### Target mean nearest-neighbour distance for Mo4Se7S (Pm): search over biaxial strain in the (001) plane

The aim is to find the biaxial strain in the (001) plane at which Mo4Se7S (Pm) has a mean nearest-neighbour distance of 2.473 Å, to within 0.002 Å. Calculations use PET-MAD-S 1.6+D3(BJ) in UPET. Runs are possible only at -3, -1.5, 0, +1.5 and +3 %, so the answer is limited to these settings.

We start at 0 % and obtain 2.494 Å.
So far the result is too high. It is known that stretching a crystal usually moves its atoms apart. This points to -1.5 % as the next setting, which yields 2.483 Å.
A straight line through the last two runs reaches the target at about -2.9 %. The nearest available setting is -3 %, which gives 2.473 Å.
That meets the target of 2.473 Å within the tolerance. The search ends after three runs.